The target is a lattice parameter a of 5.10 Å for Ta2Nb3WC3N3 (P31m), within 0.01 Å. The setting to vary is the share of Nb replaced by Mo. Each run uses PET-OMat-S in UPET 0.3.1. Runs are possible only at 0, 33.3, 66.7 and 100 %.

We begin at 33.3 % and get 5.18 Å. This is above the target. With only one run, the direction is unclear. So we also run at 66.7 %. The result is 5.14 Å. The direction was right, but the step was too short. So we go on to 100 %. The result is 5.10 Å. This meets the target 5.10 Å. No further runs are needed.